**Search over pressure for a chosen volume per atom of TiMo4 (R-3m)**

The task is to find the pressure at which TiMo4 (R-3m) has a volume per atom of 16.033 Å³, to within 0.020 Å³. I use r2SCAN in VASP 6.6.1 for the runs. Runs are possible at 0, 2, 4 and 6 GPa, and at no settings outside this list.

The run at 0 GPa comes first and gives 16.186 Å³. So far the result has been too high. Pressure lowers the volume per atom, which is why I chose 4 GPa for the next run. The result was 15.890 Å³. A straight line through the last two runs reaches the target at about 2.1 GPa. The nearest available setting is 2 GPa, which gives 16.034 Å³. With that, the target is met and no further runs are needed.